Search log for As2Se3 (C2/m): which share of Se replaced by S gives a band gap of 0.861 eV, with a tolerance of 0.020 eV? Each point is a PBE+D3(BJ) calculation in the unnamed plane-wave code. Available settings for the runs: 0, 33.3, 66.7, 83.3 and 100 %, and no others.

At 33.3 %, the first calculation returns 0.575 eV.
This falls short of the target, but a single result does not fix the direction, so the second calculation is placed at 83.3 %. It comes out at 0.794 eV.
The target should fall at about 99 %, going by a straight line through the last two runs. 100 % is the nearest available choice and gives 0.852 eV.
This meets the tolerance. Search finished.